Biaxial strain in the (0001) plane needed to reach a target density in WMoSe2S2 (P-6m2)

At which biaxial strain in the (0001) plane does the density of WMoSe2S2 (P-6m2) reach 8.100 g/cm³, within 0.030 g/cm³? This is answered here by calculations with PBE+D3(BJ) in GPAW. For this question, results exist at -4.5, -3, -1.5 and 0 % only.

A first calculation at 0 % yields 7.511 g/cm³.

Because stretching a crystal usually lowers its density, a result that is too low tells us which side to search on. The next run uses -1.5 % and gives 7.699 g/cm³.

The last two results, joined by a straight line, reach the target at about -4.7 %. Taking the nearest available setting, -4.5 %, gives 8.095 g/cm³.

That result is close enough to the target of 8.100 g/cm³, and no further runs are needed.